The aim was to find which of 12 crystals of three elements had a minimum direct gap of 2.10 eV, within 0.10 eV. The minimum direct gap was calculated for one candidate at a time with N12 in VASP. For each candidate, the formation energy from earlier calculations is given here.

| candidate | structure | formation energy (eV/atom) |
|---|---|---|
| MgSiO3 | R3c | -2.6648 |
| MgHgTe2 | I-42d | -0.3895 |
| BaPdO3 | P6_3/mmc | -1.3861 |
| ScAuO2 | P6_3/mmc | -2.1585 |
| Zn2SeS | I-42d | -0.6997 |
| MgZn5Te6 | Pmm2 | -0.4365 |
| MgTiO3 | R3c | -2.8915 |
| BaZn3O4 | Cmmm | -1.5066 |
| MgHgS2 | R-3m | -0.6239 |
| MgZn5Se6 | Pmm2 | -0.7066 |
| ZnGeAs2 | I-42d | -0.1384 |
| MgGeAs2 | I-42d | -0.1704 |

Candidates were chosen using a trend seen in earlier results for crystals of three elements, where a higher formation energy mostly came with a smaller minimum direct gap.

First, MgTiO3 was calculated, giving 3.56 eV. The result was above the target, and the next candidate was chosen with a higher formation energy. This was ScAuO2 (-2.1585 eV/atom), which gave 2.11 eV. This was the crystal that had been looked for, and the search ended after two runs.